Search among crystals of space group R3m that contain tin for a set density

Task: find which of 10 crystals of space group R3m that contain tin has a density of 8.414 g/cm³, within 0.100 g/cm³. The density is calculated for one candidate at a time, with r2SCAN in VASP.

The mean atomic mass of each candidate is already known:

| candidate | mean atomic mass (u) |
|---|---|
| Sn4SeSO6 | 57 |
| SnBiSbSe4 | 109 |
| TiSnPb2O6 | 68 |
| HgGeSnO | 102 |
| YTaNi2Sn2 | 104 |
| YNbNi2Sn2 | 89 |
| YVNi2Sn2 | 82 |
| Si6SnPb | 62 |
| Cu3Ag3Sn2 | 94 |
| CaSnO3 | 41 |

Earlier results on crystals of space group R3m that contain tin are used here. In that group, the density is mostly higher where the mean atomic mass is higher.

1. First candidate: Cu3Ag3Sn2. Its density is 9.435 g/cm³.
2. Above target. Next candidate: TiSnPb2O6, whose mean atomic mass is lower at 68 u. Result: 8.586 g/cm³.
3. A straight line through the last two results puts the target at a mean atomic mass of about 63 u. Of those left, Si6SnPb comes nearest (62 u). It gives 4.319 g/cm³.

Search closed. Based on the results so far and the search rule, the target crystal should have a mean atomic mass between 62 u and 68 u. No untried candidate falls in that range. The closest result was that of TiSnPb2O6, at 8.586 g/cm³.